Search over biaxial strain in the (10-10) plane for a target volume per atom of ZrSiC2 (P6_3mc)

I wanted to find the biaxial strain in the (10-10) plane at which the volume per atom of ZrSiC2 (P6_3mc) reaches 13.133 Å³, within 0.020 Å³, using PET-OMat-S calculations in UPET 0.3.1. Only the settings -3, -2, -1 and 0 % are open to me for calculations.

I began with a run at −1 %, which gave 13.428 Å³. The value so far is too high. Since stretching a crystal usually gives it more volume, I moved to −2 %, which gave 13.280 Å³. From a straight line through the last two runs I expected the target near −3.0 %. The run at −3 %, the nearest setting, gave 13.126 Å³. The result lies within the tolerance of the target, so no further runs are needed.